Which of 11 crystals that contain sulfur has a mean nearest-neighbour distance of 2.333 Å, within 0.010 Å? The mean nearest-neighbour distance is calculated for one candidate at a time with vdW-DF-cx in SIESTA. The mean atomic mass of each candidate is already known:

```
candidate   structure  mean atomic mass (u)
TaMo3TeS7          Cm                    68
NbVW2S8          Pmm2                    64
Hg6Se5S          P3m1                   136
Mg2HgSn2S5     I4/mmm                    65
ZrTiSn2S8        P2/m                    53
ZnS               R3m                    49
Bi2S2O         P4/nmm                   100
ZnSnS2          P-6m2                    62
Mo4Te5S3           Pm                    93
Pt4Se3SO4        P3m1                    93
MgZnSeS           R3m                    50
```

In crystals that contain sulfur, mean atomic mass and mean nearest-neighbour distance mostly rise together, according to earlier results. So a higher mean atomic mass points to a larger mean nearest-neighbour distance. This guides the choice.

NbVW2S8 goes first and gives 2.400 Å.

The result lies above the target. Next is MgZnSeS, with a lower mean atomic mass of 50 u. It gives 2.415 Å.

MgZnSeS moved the result the wrong way despite its mean atomic mass. The mean atomic mass does not decide everything. The search continues. To bring the result down, a crystal with a lower mean atomic mass is needed, and ZnS, with a mean atomic mass of 49 u, gives 2.327 Å.

This crystal is the one sought. No further candidates need checking.